Among 13 crystals of space group Cmmm, one with a density of 5.32 g/cm³, within 0.30 g/cm³, was sought. Candidates were calculated one after another with r2SCAN, using the unnamed plane-wave code.

The candidates are listed below with their known mean atomic mass.

```
candidate,mean atomic mass (u)
LaSc3N4,41.2
V4C3O,32.0
RhIrO4,59.9
ZrGe3O8,36.4
VInO4,38.3
SrCaZr2O6,40.6
TiNbRu2O8,39.2
BaMgC4,34.9
TiSi3O8,21.7
SrCd2O3,60.1
CrW2O9,47.0
S,32.1
RuW,142.5
```

Among crystals of space group Cmmm, a higher mean atomic mass had mostly gone with a higher density in earlier results. The choice was guided by this. The calculation for SrCaZr2O6, the starting candidate, gave 4.96 g/cm³. The result was too low, so a crystal with a higher mean atomic mass was taken next: CrW2O9, whose mean atomic mass is 47.0 u. It gave 5.51 g/cm³. The crystal therefore met the requirement, and the search stopped here.